## Selecting from films with (110) faces that contain chlorine by electron affinity

Among 9 films with (110) faces that contain chlorine, which reaches an electron affinity of 1.350 eV to within 0.050 eV? Calculations with GPAW 26.7.0 at the PBE level, one crystal at a time, decide it. From earlier calculations, the candidates have the following mean nearest-neighbour distances:

```
candidate	crystal structure	film	mean nearest-neighbour distance (Å)
KCl(110)	CsCl type	10.8 Å	3.279
Rb2KCl3(110)	–	8 Å, Rb at the surface	3.309
Pb2ClOF(110)	Cmme	8.0 Å	2.400
RbNaICl(110)	P4mm	9.7 Å	2.953
Li2BrCl(110)	P4/mmm	16.0 Å	2.575
RbKCl2(110)	–	9 Å, Rb at the surface	3.154
LiCl(110)	rock salt	9.1 Å	2.456
K6BrCl5(110)	P2/m	7.9 Å	2.960
KNa2Cl3(110)	–	8 Å, Na at the surface	3.091
```

For films with (110) faces that contain chlorine, earlier results mostly pair a larger mean nearest-neighbour distance with a smaller electron affinity, and this guides the search.

The search begins with RbNaICl(110), at 1.870 eV. Since the value is too high, we pick KCl(110) with its larger mean nearest-neighbour distance (3.279 Å) and obtain 1.349 eV. The result is within tolerance, so this is the crystal sought, and the search ends after two runs.